The band gap of GaAl3As4 (Cm) as a function of shear strain between [001] and [010]: search for the target value

Sought is the shear strain between [001] and [010] at which GaAl3As4 (Cm) has a band gap of 0.95 eV, within 0.01 eV. Calculations with PBE in GPAW are used. Relaxation of the crystal structures had been carried out with r2SCAN in advance. Runs are restricted to 0, +1.5, +3 and +4.5 %, and no other settings can be used.

Starting at +3 %, the result is 1.01 eV.

The value is too high. To find which way to go, a run at 0 % is made, giving 1.11 eV.

The linear estimate based on the last two runs is +4.8 %. Taking the nearest available setting, +4.5 %, yields 0.95 eV.

Since the target is reached within the tolerance, the search is complete.

A complete list of the runs, in chronological order, is given below.

\begin{tabular}{lr}
\hline
strain (\%) & band gap (eV) \\
\hline
3 & 1.01 \\
0 & 1.11 \\
4.5 & 0.95 \\
\hline
\end{tabular}